The aim was to find the share of Ti replaced by Zr at which the density of TiO2 (I4_1/amd) reached 3.901 g/cm³, within 0.050 g/cm³. Calculations with PBEsol in VASP were used. Runs were possible only at 0, 25, 50, 75 and 100 %.

A first calculation at 50 % returned 4.400 g/cm³. The value was above the target. With a single run the direction was unknown, so a second run followed at 0 %, giving 3.896 g/cm³. That met the target of 3.901 g/cm³ within the tolerance, which closed the search.